Here the search runs over 8 crystals that contain iodine, seeking a band gap of 3.75 eV within 0.10 eV. We compute one candidate at a time, with PW91 in GPAW.

The mean nearest-neighbour distance of each candidate is known from earlier calculations and is listed below.

```
candidate        mean nearest-neighbour distance (Å)
LiNiIO6 (P312)                                  1.94
Cs4I3Br (Im-3m)                                 3.98
TlI (CsCl type)                                 3.69
CsI (CsCl type)                                 4.03
NaI (rock salt)                                 3.26
KI (CsCl type)                                  3.75
Cs2SnI6 (Fm-3m)                                 3.21
RbI (CsCl type)                                 3.88
```

For crystals that contain iodine, previous results suggest that the band gap is mostly larger where the mean nearest-neighbour distance is larger. The choice is guided by this.

Our first choice is RbI. Its band gap is 3.37 eV.

Since this falls short, we choose a candidate with a larger mean nearest-neighbour distance, namely CsI (4.03 Å). Its result is 3.71 eV.

This is the crystal we were looking for, and the search ends here.